We want to find the biaxial strain in the (010) plane at which NbWMo2S8 (Pmm2) has a mean nearest-neighbour distance of 2.392 Å, within 0.001 Å. The runs are done with PBE+D3(BJ) in VASP 6.6.1. Keep in mind that calculations are available only at -3, -2, -1 and 0 %, so the answer has to be one of these settings.

At 0 %, the first calculation yields 2.409 Å.

So far the result is too high. Recall that stretching a crystal usually moves its atoms apart. Following that, we try −1 % next and obtain 2.403 Å.

The linear estimate through the last two runs is about −2.8 %. At −3 %, the nearest setting available, the result is 2.392 Å.

The result lies within the tolerance, and we are done.